This search looks for a crystal with an effective electron mass of 0.258 mₑ, within 0.020 mₑ, among 12 crystals of space group Pmm2. Each candidate is calculated separately with r2SCAN as implemented in the unnamed plane-wave code.

The band gap of each candidate is known from earlier calculations and is listed below.

\begin{tabular}{lr}
\hline
candidate & band gap (eV) \\
\hline
Ba2SrZr3O9 & 3.8 \\
HfPbBi2O6 & 1.3 \\
Y2Sc3Al2InN8 & 1.1 \\
BaSrTiPbO6 & 1.7 \\
Ba2HfTiO6 & 2.8 \\
AlGa3Sb3P & 0.4 \\
Rb2Pb2IBr2Cl3 & 2.0 \\
Al6Sb5P & 1.0 \\
TiSnPb2O6 & 2.7 \\
Ba2TiSnO6 & 2.7 \\
In3As2P & 0.4 \\
MnCd3S4 & 1.6 \\
\hline
\end{tabular}

Among crystals of space group Pmm2, a larger band gap has in earlier results mostly gone with a larger effective electron mass, and the choice is made accordingly.

1. Starting with TiSnPb2O6, the calculated effective electron mass is 0.651 mₑ.
2. With the value too high, the next choice is Rb2Pb2IBr2Cl3, whose band gap of 2.0 eV is smaller. The calculation gives 0.253 mₑ.

The value is within the tolerance of the target, so this is the crystal that was looked for, and two runs were needed.